Among 11 crystals of two elements, which one reaches a density of states near the Fermi level of 0.384 states/eV per atom, within 0.020 states/eV per atom? Candidates are calculated one by one with rSCAN in Quantum ESPRESSO. The crystal structures had been relaxed with PBE before these calculations. Already known for every crystal is the mean atomic mass, given in the table below.

```
candidate           mean atomic mass (u)
CoSi (zinc blende)                    44
WMo (Cmmm)                           140
ZrSi (Cmmm)                           60
RuMo (P-3m1)                          99
TaC (P3m1)                            96
CoPt (CsCl type)                     127
NiRu (P3m1)                           80
VSi (Cmmm)                            40
AlCo (CsCl type)                      43
MoC2 (P6_222)                         40
RuMo (WC type)                        99
```

Earlier results for crystals of two elements show that those with a higher mean atomic mass mostly have a higher density of states near the Fermi level, which helps guide the choice.

A first run on TaC yields 0.480 states/eV per atom. Too high. Moving to a lower mean atomic mass, the next candidate is NiRu at 80 u, giving 1.265 states/eV per atom. Against expectation, NiRu lands further from the target, which shows that mean atomic mass isn't the only factor. To bring the value down, MoC2 is next, as its mean atomic mass is lower (40 u). The result is 0.358 states/eV per atom. Too low. Moving to a higher mean atomic mass, the next candidate is CoSi at 44 u, giving 0.469 states/eV per atom. With the last result too high, AlCo follows (mean atomic mass 43 u, which is lower), and it gives 0.384 states/eV per atom. With that, the search is over, since this crystal meets the target within tolerance.